## Among crystals of space group P-3m1, a crystal with the wanted band gap

This section searches 9 crystals of space group P-3m1 for one whose band gap is 1.525 eV, within 0.100 eV. Each candidate is calculated in turn with LDA in GPAW. The calculations start from structures that had been relaxed beforehand with PBEsol. The mean atomic mass of each candidate is already known and is listed below.

| candidate | mean atomic mass (u) |
|---|---|
| Ga3Ag2 | 84.98 |
| Nb2SnO6 | 44.50 |
| La2O3 | 65.16 |
| Zn3Te2Se | 88.39 |
| Sc2O3 | 27.58 |
| Rb2LiRhBr6 | 76.02 |
| YGa2InO6 | 43.92 |
| Y2O3 | 45.16 |
| CaZn2Sb2 | 82.87 |

Since earlier results for crystals of space group P-3m1 show that those with a higher mean atomic mass mostly have a smaller band gap, the mean atomic mass of each candidate offered a guide to where its band gap would lie.

Starting with CaZn2Sb2, the calculation gives 0.000 eV.

With the value too low, a candidate with a lower mean atomic mass follows. La2O3, whose mean atomic mass is 65.16 u, gives 3.741 eV.

A straight line through the last two results puts the target at a mean atomic mass of about 75.65 u. Of the candidates left, Rb2LiRhBr6 comes nearest (76.02 u), and it gives 1.287 eV.

For reference, the mean atomic mass sought lies in the interval from 65.16 u to 76.02 u, as follows from the results so far and the rule used to choose candidates. The untried candidates all lie outside this interval. The search therefore closes without a match, and the closest computed value is 1.287 eV, for Rb2LiRhBr6.